At which strain along [111] under uniaxial stress does the density of MgO (rock salt) reach 3.553 g/cm³, within 0.007 g/cm³? We answer this with PBE calculations in GPAW 26.7.0. Only the settings -3, -1.5, 0, +1.5 and +3 % are available for runs.

We start at 0 % and get 3.479 g/cm³. The current value is too low. Since stretching a crystal usually lowers its density, we choose -1.5 %, and the result is 3.515 g/cm³. A straight line through the last two runs reaches the target at about -3.1 %. The nearest available setting is -3 %, which gives 3.551 g/cm³. This meets the target within the tolerance, and the search ends.